The maximum zone-centre phonon frequency without LO shift of crystals that contain aluminium and the search for a wanted value

Which of 13 crystals that contain aluminium has a maximum zone-centre phonon frequency without LO shift of 719 cm⁻¹, within 20 cm⁻¹? To answer this, PBE calculations are run in the unnamed plane-wave code on one candidate after another.

The following table collects the bulk modulus of every candidate, taken from earlier calculations.

```
candidate,bulk modulus (GPa)
Sc6Al2CN (Fm-3m),105.07
AlGaSeO6 (P-42_1m),188.45
ScAlCu2O4 (P-3m1),146.99
KHf2AlO6 (Fm-3m),147.83
AlGaBAs3 (P3m1),74.95
K2NaAlAs2 (Ibam),21.70
Sr4TaNbAl2O12 (I4/mmm),165.03
AlGaFe2 (P4/mmm),176.81
YAlGa4N6 (Cm),159.81
AlGaCu2O4 (P-3m1),158.83
Al4AsP3 (Amm2),78.57
Al2GaSb2As (P3m1),52.02
Li5Al4 (P-3m1),42.31
```

For crystals that contain aluminium, it is known from earlier results that the bulk modulus and the maximum zone-centre phonon frequency without LO shift mostly rise together: those with a higher bulk modulus tend to have a higher maximum zone-centre phonon frequency without LO shift. This served as a guide in choosing.

1. The first calculation is made for K2NaAlAs2 and gives 314 cm⁻¹.
2. With the result too low, ScAlCu2O4 is chosen next for its higher bulk modulus of 146.99 GPa. It gives 732 cm⁻¹.

This crystal is therefore the one that was sought, found after two runs.